### Search among crystals that contain zinc by mean nearest-neighbour distance

Using the unnamed code and r2SCAN, the mean nearest-neighbour distance of 12 crystals that contain zinc is calculated one candidate at a time until a value of 1.91 Å within 0.03 Å is found. Values of mean atomic mass, already known, are tabulated for the candidates below.

```
candidate,mean atomic mass (u)
VZn3 (Cu3Au type),62
ZnPb2TeSe2 (Immm),128
Ti2ZnGeO6 (R3),33
ZnCd3Hg2Te6 (P3m1),131
ZnCdSeS (Pmm2),72
ZnGeO2 (R-3m),43
Zn4Te2SeS (P3m1),78
NaTa3Zn2O10 (P4/mmm),54
ZnPb2Te2Se (I4/mmm),136
SrMg2ZnIn (I4mm),63
ZnCuS2 (P3m1),48
ZnIn2F4 (I4/mmm),53
```

For crystals that contain zinc, earlier results indicate that the mean nearest-neighbour distance is mostly larger where the mean atomic mass is higher. Candidates are chosen accordingly. The search starts with VZn3, which gives 2.67 Å. As the last value lies above the target, Ti2ZnGeO6, with a lower mean atomic mass of 33 u, follows. It yields 1.92 Å. This is the crystal that was looked for. The search is concluded after two runs.